The aim is to find the biaxial strain in the (001) plane at which MgSiO3 (C2/c) has an in-plane stress of -5.85 GPa, within 0.60 GPa. The runs use r2SCAN in VASP. The possible settings are -3, -1.5, +1.5 and +3 %. Values between them were not calculated.

At -1.5 %, the first result is -3.07 GPa. The result so far was too high. Since more stretching needs more tensile stress, the next run used -3 %. It gave -5.86 GPa. This is close enough to the target. The search took two runs in all. Interpolation between the runs gives exactly -5.85 GPa at about -2.99 %.